We calculate the ionisation energy of 8 films that contain hydrogen one by one with PBE in GPAW until one lands within 0.1 eV of 5.4 eV. Earlier calculations give the band gap of each candidate, as listed below.

```
candidate,crystal structure,film,band gap (eV)
RbBH4(001),F-43m,17.4 Å,5.652
Sr2H3I(11-20),P-3m1,6.4 Å,2.670
Sn2H(110),–,"9 Å, H-capped, H at the surface",0.336
CsMgHCl2(11-20),–,"7 Å, H at the surface",4.175
CaGaGeH(11-20),P3m1,8.3 Å,0.649
CsH(110),CsCl type,5.4 Å,2.109
Ca2HF3(111),–,"13 Å, H at the surface",4.574
AlCuH4(100),Cmmm,5.9 Å,0.625
```

Within films that contain hydrogen, a larger band gap mostly means a higher ionisation energy, as earlier results show. This trend steers the selection.

First, CsH(110) yields 2.8 eV.

That is too low, so the next candidate has a larger band gap: Ca2HF3(111), at 4.574 eV. It gives 6.0 eV.

Fitting a straight line to the last two points gives a band gap of roughly 4.112 eV. Of the remaining crystals, CsMgHCl2(11-20) comes closest at 4.175 eV. It yields 5.4 eV.

That result matches the target within the tolerance, and this crystal is the one the search looks for.